How the strain along [010] under uniaxial stress controls the volume per atom of Hf2W (Cmmm)

Calculations with PBEsol in VASP 6.6.1 are used to find a strain along [010] under uniaxial stress for Hf2W (Cmmm). At that setting, the volume per atom should equal 18.855 Å³ within 0.010 Å³. Calculations are available only at the following settings: -1.2, 0, +1.2 and +2.4 %.

The first setting is 0 %. It gives 18.943 Å³.

The current value is too high. We recall that stretching a crystal usually gives it more volume. This points to -1.2 % as the next setting, and the calculation gives 18.856 Å³.

That value falls within the tolerance, and the search stops here.